## Adjusting share of Y replaced by Al to set the lattice parameter a of YF3 (ReO3 type)

The aim was a lattice parameter a of 3.790 Å for YF3 (ReO3 type), with a tolerance of 0.040 Å, reached by varying the share of Y replaced by Al. All runs were done in VASP at the r2SCAN level. Runs were available for 0, 25, 75 and 100 %, and only for these.

At 100 %, the starting point, the result was 3.592 Å.

Next came 75 %, which gave 3.808 Å. It was chosen because the first run, made at an extreme setting, had given a value that was too low, leaving settings on one side only.

With this the target of 3.790 Å was met within the tolerance, and the search stopped.

By interpolating between the runs, the setting for exactly 3.790 Å was estimated at about 77.1 %.